The target is a density of 2.88 g/cm³ for RbH (rock salt), with a tolerance of 0.01 g/cm³. The setting varied is the biaxial strain in the (001) plane. Each run uses PBEsol in GPAW. Calculations are available only at -3, -2, -1 and 0 %.

The search starts at 0 %. The result is 2.79 g/cm³.

A result that is too low calls for a change of setting. The change is chosen because stretching a crystal usually lowers its density. -2 % is taken next. It yields 2.88 g/cm³.

This value is close enough to the target. The search is complete.